To find out which pressure brought the minimum direct gap of ScF3 (ReO3 type) to 6.67 eV (within 0.03 eV), I did a series of calculations in the unnamed plane-wave code with PBEsol. The calculations could only be run at -2, -1, 0, 1.5, 3, 5, 7.5 and 10 GPa.

The starting point was 0 GPa, and the run there gave 6.79 eV.

This was too high. With only one result I could not tell which way to move, so the second run was at 7.5 GPa, giving 7.14 eV.

A straight line through the last two runs reached the target at about -2.6 GPa. The nearest available setting was -2 GPa, which gave 6.67 eV.

With that run inside the tolerance, the search was complete after three runs.